Among 13 crystals that contain strontium, we seek a shear modulus of 95.17 GPa, allowing a deviation of 3.00 GPa. Calculations with MACE-MPA-0 in MACE proceed one candidate at a time.

The starting point is the formation energy of each candidate, which earlier calculations supply as follows.

\begin{tabular}{lrr}
\hline
candidate & structure & formation energy (eV/atom) \\
\hline
K2SrSb2O7 & I4/mmm & -1.9774 \\
SrHf2SnO6 & P4/mmm & -3.0548 \\
Sr3Ti2RuO9 & P4/mmm & -2.8337 \\
BaSrZrRuO6 & F-43m & -2.6510 \\
SrHfS3 & cubic perovskite & -1.6939 \\
BaSrAs & Imm2 & -0.8140 \\
Sr2TaAlO6 & P4/mmm & -3.1739 \\
BaSr2Hf3O9 & P-3m1 & -3.5229 \\
SrMnSi2 & I4/mmm & -0.2068 \\
K3Sr & Cu3Au type & 0.1037 \\
SrNbO3 & cubic perovskite & -2.9142 \\
SrCaFe4As4 & Cmmm & -0.5217 \\
Ba2SrPbO & P4/mmm & -1.4294 \\
\hline
\end{tabular}

The choice of the next candidate follows a trend seen in earlier results for crystals that contain strontium: a higher formation energy mostly comes with a lower shear modulus.

The search starts with SrMnSi2. Its shear modulus is 30.05 GPa.

Since the result falls short of the target, the next candidate has a lower formation energy. We take BaSrZrRuO6 (−2.6510 eV/atom) and find 76.28 GPa.

We are below the target and move to BaSr2Hf3O9, whose formation energy of −3.5229 eV/atom is lower. This gives 96.81 GPa.

This crystal matches the target 95.17 GPa and ends the search after three runs.